Using r2SCAN in the unnamed code, we compute the density of states near the Fermi level of 11 films that contain tungsten one by one until a candidate reaches 0.394 states/eV per atom within 0.040 states/eV per atom. Earlier calculations provide the mean nearest-neighbour distance of each candidate, listed in the following table.

<table>
<tr><th>candidate</th><th>crystal structure</th><th>film</th><th>mean nearest-neighbour distance (Å)</th></tr>
<tr><td>TiW(001)</td><td>P2_1/m</td><td>5.1 Å</td><td>2.54</td></tr>
<tr><td>NiW(110)</td><td>P4/mmm</td><td>7.5 Å</td><td>2.52</td></tr>
<tr><td>WMoSi4(100)</td><td>Cmmm</td><td>6.7 Å</td><td>2.54</td></tr>
<tr><td>TiWSi2(010)</td><td>–</td><td>8 Å, W at the surface</td><td>2.64</td></tr>
<tr><td>Zr3TiRuW2Si2(010)</td><td>–</td><td>12 Å, Ti at the surface</td><td>2.57</td></tr>
<tr><td>WN(11-20)</td><td>WC type</td><td>10.0 Å</td><td>2.14</td></tr>
<tr><td>TaW2Si6(100)</td><td>C2/m</td><td>7.9 Å</td><td>2.54</td></tr>
<tr><td>WC(11-20)</td><td>wurtzite</td><td>9.4 Å</td><td>1.98</td></tr>
<tr><td>MnGa2Ni4W(100)</td><td>–</td><td>8 Å, W at the surface</td><td>2.48</td></tr>
<tr><td>Ta4W(100)</td><td>I4/m</td><td>3.6 Å</td><td>2.66</td></tr>
<tr><td>NbW8(100)</td><td>I4/mmm</td><td>4.8 Å</td><td>2.62</td></tr>
</table>

In earlier results for films that contain tungsten, crystals with a larger mean nearest-neighbour distance mostly show a higher density of states near the Fermi level. The search relies on this trend.

1. The first candidate is TaW2Si6(100), whose density of states near the Fermi level comes out at 0.519 states/eV per atom.
2. This is too high, so we turn to a crystal with a smaller mean nearest-neighbour distance: MnGa2Ni4W(100), with a mean nearest-neighbour distance of 2.48 Å, gives 0.784 states/eV per atom.
3. The rule of thumb fails for MnGa2Ni4W(100), whose result lies further from the target. The mean nearest-neighbour distance alone thus does not determine the result, and we continue. Since the result is too high, the next candidate has a smaller mean nearest-neighbour distance. WN(11-20) (2.14 Å) gives 0.403 states/eV per atom.

The crystal thus meets the target of 0.394 states/eV per atom, and no further candidate is needed.